The aim was to find the share of La replaced by Lu for which the lattice parameter a of LaAlO3 (cubic perovskite) equals 3.74 Å within 0.01 Å. All runs used PBEsol in the unnamed code. Calculations are available only at the following settings: 0, 25, 50, 75 and 100 %.

The first run, at 100 %, gives 3.65 Å. The first run used the extreme setting and returned a value that was too low. This left settings on a single side of it, of which 75 % was tried next. The result was 3.68 Å. The straight line through the last two points meets the target at roughly 25 %. We therefore ran 25 %, the nearest available setting, and obtained 3.74 Å. With the target of 3.74 Å reproduced within the tolerance, the search is complete.